The aim is to find the thickness of a film with (010) faces at which Ga2In2BiP3 (Cm) has an ionisation energy of 4.688 eV, to within 0.020 eV. The runs use PBEsol in VASP. Only the settings 4.1, 6.1, 8.2 and 10.2 Å are available, so the search is limited to these values.

The search opens with a run at 4.1 Å, which gives 5.063 eV. The value from the first run, made at the extreme setting, is too high. With only one direction left, we take 6.1 Å next. The result is 4.813 eV. The last step went the right way but not far enough, so we go further, to 8.2 Å. It gives 4.774 eV. The value moved toward the target without reaching it, so we continue to 10.2 Å and get 4.692 eV. With 4.692 eV at 10.2 Å, the target is met. In total we needed four runs.